The question is at which strain along [110] under uniaxial stress the band gap of BN (zinc blende) reaches 4.28 eV, within 0.01 eV. I answered it with PBE+D3(BJ) calculations in VASP 6.6.1. The calculations can only be done at -3, -2, -1 and 0 %. Any answer has to come from that set.

At 0 %, the first calculation comes out at 4.47 eV. Since the first run used an extreme setting and its value was too high, the search can only move one way from there. The next run, with -1 %, gave 4.38 eV. Drawing a straight line through the last two results puts the target at roughly -2.1 %. The closest available setting, -2 %, gives 4.28 eV. That sits within the tolerance of the target, so no further runs are needed. Total: three runs.